### Screening crystals that contain lead by band gap

We are looking for a crystal among 11 crystals that contain lead whose band gap is 1.993 eV, give or take 0.100 eV. Each candidate is calculated separately with SCAN in GPAW. Structure relaxation was done beforehand, using PBEsol.

We already know the mean atomic mass of all candidates. Here it is:

```
candidate         structure  mean atomic mass (u)
TiSnPb2O6              Pmm2                    68
CsPbF3     cubic perovskite                    79
Re2Pb                I4/mmm                   193
PbTiO3     cubic perovskite                    61
MgTi2PbO6              I4mm                    42
Li6PtPb2              P-62m                    72
SiPbS3                  R3c                    66
CsPbBrCl2            P4/mmm                    98
PbS               rock salt                   120
CdPbTeSe                R3m                   132
Y3PbC                 Pm-3m                    97
```

Within crystals that contain lead, earlier results link the two properties. Crystals with a higher mean atomic mass mostly have a smaller band gap, and we pick the next candidate with this in mind. We start with Li6PtPb2, which gives 0.000 eV. To bring the result up, we choose MgTi2PbO6, whose mean atomic mass of 42 u is lower. Its result is 2.487 eV. Drawing a straight line through the last two points, we expect the target near a mean atomic mass of 48 u. We pick PbTiO3 (61 u), the nearest remaining, and get 2.013 eV. This is the crystal we were looking for, so the search stops here.